**Finding the biaxial strain in the (001) plane at which ZrHf3O8 (P-4m2) reaches a target in-plane stress**

Calculations with PBE in VASP 6.6.1 are used to locate the biaxial strain in the (001) plane at which ZrHf3O8 (P-4m2) has an in-plane stress of -14.5 GPa, within 1.0 GPa. Calculations are available only at -2.4, -1.2, +1.2 and +2.4 %.

The initial run is made at +2.4 % and gives 12.5 GPa. So far the value is too high. It is known that more stretching needs more tensile stress. The next run accordingly used -1.2 % and obtained -6.9 GPa. A straight line through the last two runs reaches the target at about -2.6 %. The nearest available setting is -2.4 %, which gives -14.4 GPa. The value falls within the tolerance, which ends the search after three runs.